I want the biaxial strain in the (001) plane at which BaSn2PbO6 (P4/mmm) has a mean nearest-neighbour distance of 2.239 Å, to within 0.001 Å. To find it, I run PBE calculations in VASP 6.6.1. I can only carry out calculations at -1.6, -0.8, 0, +0.8 and +1.6 % and at no other setting.

The first run, at 0 %, gives 2.244 Å.

-1.6 % is the next setting I try, because the value is too high and stretching a crystal usually moves its atoms apart. It yields 2.227 Å.

From the last two points, a straight line gives roughly -0.47 %. The closest setting I can use is -0.8 %, and it gives 2.239 Å.

That is close enough to the target of 2.239 Å, and I stop.